Using LDA in SIESTA 5.4.2, we calculate the elastic constant C44 of one candidate at a time, looking among 16 crystals of three elements for one that gives 38.87 GPa within 5.00 GPa. Earlier calculations give the volume per atom for every candidate, as shown in the following table.

| candidate | structure | volume per atom (Å³) |
|---|---|---|
| BSbO4 | I4_1/amd | 9.2 |
| Mg2PI | P3m1 | 29.0 |
| ZrWS4 | P-6m2 | 18.6 |
| TaFeSb | half-Heusler | 16.7 |
| KCoF3 | cubic perovskite | 12.4 |
| YScN2 | P4/mmm | 12.6 |
| Zn2AsBr | P3m1 | 24.1 |
| Hg3Te2Se | I-4m2 | 31.9 |
| ScSn3As4 | Pm-3m | 22.5 |
| GeSnPb2 | P-4m2 | 34.3 |
| TaSiC2 | R3m | 12.0 |
| MgPbSe2 | R-3m | 24.1 |
| GaAlP2 | P3m1 | 20.1 |
| Mg2CdBi2 | P-3m1 | 27.6 |
| RbMgF3 | cubic perovskite | 12.6 |
| ScAlAs2 | P4/mmm | 19.0 |

A useful pattern from earlier results: among crystals of three elements, a larger volume per atom mostly comes with a lower elastic constant C44. We will use this as a guide.

To begin, we take GeSnPb2, which gives 22.05 GPa. To bring the value up toward the target, we try Hg3Te2Se, with a smaller volume per atom of 31.9 Å³. The result is 20.54 GPa. Against our expectation, Hg3Te2Se gives a result further from the target. Clearly more than the volume per atom matters here, and we carry on. We are below the target, so we go to Mg2PI, whose volume per atom of 29.0 Å³ is smaller. This gives 3.34 GPa. The result for Mg2PI moved away from the target, against the rule of thumb. So the volume per atom is not all that counts, and we go on with the search. To bring the value up toward the target, we try ScSn3As4, with a smaller volume per atom of 22.5 Å³. The result is 27.93 GPa. From a linear estimate through the last two points, the target lay near a volume per atom of 19.6 Å³. The nearest candidate left was GaAlP2, with 20.1 Å³. Its result was 39.83 GPa. This lies within the tolerance, so the search ends with this crystal.